Which shear strain between [001] and [110] gives GaAl3N4 (P-43m) the wanted mean nearest-neighbour distance

This exercise finds the shear strain between [001] and [110] giving GaAl3N4 (P-43m) a mean nearest-neighbour distance of 1.8856 Å, within 0.0008 Å. All runs are PBEsol calculations in VASP. The calculations can be set up for the following settings and no others: 0, +1.8, +3.6 and +5.4 %.

The search begins at 0 %, with a result of 1.9018 Å. The first result, taken at an end of the range, was too high. This leaves only one direction open. Running with +3.6 % gives 1.8908 Å. Fitting a straight line to the last two results puts the target near +5.3 %. The run at +5.4 %, the nearest setting, gives 1.8856 Å. The result lies within the tolerance, and the target of 1.8856 Å is met after three runs.